Using CP2K at the rev-vdW-DF2 level, we looked for a crystal among 16 crystals that contain lead whose effective electron mass is 0.39 mₑ, within 0.01 mₑ, one calculation at a time. From earlier calculations, the candidates have the following band gaps:

| candidate | band gap (eV) |
|---|---|
| SnPbO3 (cubic perovskite) | 0.65 |
| K2Pb2SbP (P3m1) | 0.41 |
| SnPb2Te2Se (P3m1) | 0.30 |
| PbIF (P4/nmm) | 1.79 |
| PbSeO3 (P2_1/m) | 2.75 |
| Pb2Bi2Se5 (P-3m1) | 0.33 |
| GePbSeS (Pm) | 0.62 |
| Ag2PbSbI (P3m1) | 0.43 |
| PbBi2Se4 (R-3m) | 0.31 |
| SnPbI2Br2 (Pm) | 1.80 |
| CdPb4Te4Se (R3m) | 0.62 |
| PbSb2O6 (P-31m) | 1.52 |
| Cd2Pb2SeS3 (P3m1) | 1.10 |
| PbH3F (Pnma) | 4.16 |
| SiGe4PbN8 (C2/m) | 0.52 |
| HgPb4Te4Se (R3m) | 0.43 |

The choice is guided by earlier results for crystals that contain lead: in these, a larger band gap usually comes with a larger effective electron mass.

1. The search starts with SnPbO3, giving 0.20 mₑ.
2. Too low. A larger band gap should help, so SnPbI2Br2 (1.80 eV) comes next, giving 0.42 mₑ.
3. The last two results, taken on a straight line, point to a band gap near 1.64 eV. Next is PbSb2O6, closest at 1.52 eV. It gives 0.39 mₑ.

So this is the one, and the search is complete after three runs.